Among 16 crystals of space group Cm, one with an effective hole mass of 0.246 mₑ within 0.050 mₑ is sought. Candidates are calculated one after another using r2SCAN in VASP 6.6.1. Earlier calculations give the band gap of each candidate, as listed in the following table.

| candidate | band gap (eV) |
|---|---|
| AlGa2In2SbAs4 | 0.602 |
| Zr2HfTiO8 | 3.325 |
| Al3Ga3SbAs5 | 0.920 |
| NaLiY2S4 | 2.153 |
| In2Se2S | 0.648 |
| HfSnS4 | 0.538 |
| AlGa4AsP4 | 1.800 |
| GeC7 | 1.794 |
| Zn5HgSe2S4 | 1.371 |
| ScGe2SbTe5 | 0.407 |
| AlGa3InSb4As | 0.528 |
| ZnHgSnTe3 | 0.849 |
| Al6SbAs2P3 | 1.023 |
| Zn3CdHg2S6 | 1.110 |
| Pb4IBr7 | 2.887 |
| Mg6Se5S | 3.393 |

For crystals of space group Cm, previous results show a larger effective hole mass in most cases where the band gap is larger. This relation directs the search. For the first candidate, NaLiY2S4, the calculation gives 0.603 mₑ. Since the result is too high, AlGa4AsP4 is chosen next for its smaller band gap (1.800 eV). Its calculation yields 0.236 mₑ. This crystal is therefore the one sought, and the search ends.